Searching crystals that contain niobium for a wanted formation energy

In this exercise, the formation energy of 12 crystals that contain niobium is calculated one at a time with PBEsol in Quantum ESPRESSO until one comes within 0.100 eV/atom of -0.571 eV/atom.

For every candidate, the mean atomic mass is already available:

| candidate | mean atomic mass (u) |
|---|---|
| Ta2Nb2WSi5 (R-3m) | 87.2 |
| TiNb3C2N2 (R3m) | 47.3 |
| MgNb2O6 (P2_12_12) | 34.0 |
| Zr2NbMoB8 (Pmmm) | 38.1 |
| Nb2VW3 (Cmmm) | 131.4 |
| Ta3Nb2Si5 (Immm) | 86.9 |
| Ti2NbB6 (R-3m) | 28.2 |
| Ba4TiNbSn2O12 (I4/mmm) | 56.0 |
| Nb7W (I4/mmm) | 104.3 |
| Nb2GeS (Imm2) | 72.6 |
| TaNbAg2O6 (R32) | 58.6 |
| NbW7 (Pm-3) | 172.5 |

Among crystals that contain niobium, earlier results show that a higher mean atomic mass mostly goes with a higher formation energy. We use this to choose the next candidate.

First, Ta2Nb2WSi5 is calculated, giving -0.028 eV/atom. With the value above the target, TaNbAg2O6 is chosen for its lower mean atomic mass of 58.6 u. It yields -1.963 eV/atom. Taking a straight line through the last two points, the target falls at a mean atomic mass of about 79.2 u. Nearest among the rest is Nb2GeS at 72.6 u, giving -0.783 eV/atom. Drawing a straight line through the last two results gives a mean atomic mass of about 75.1 u. The closest remaining candidate is Ta3Nb2Si5, at 86.9 u, which gives -0.152 eV/atom. The search ends here with no crystal found. The results and the guiding rule indicate that reaching the target of -0.571 eV/atom would need a mean atomic mass between 72.6 u and 86.9 u. None of the remaining candidates has a mean atomic mass in that interval. Closest was Nb2GeS, at -0.783 eV/atom.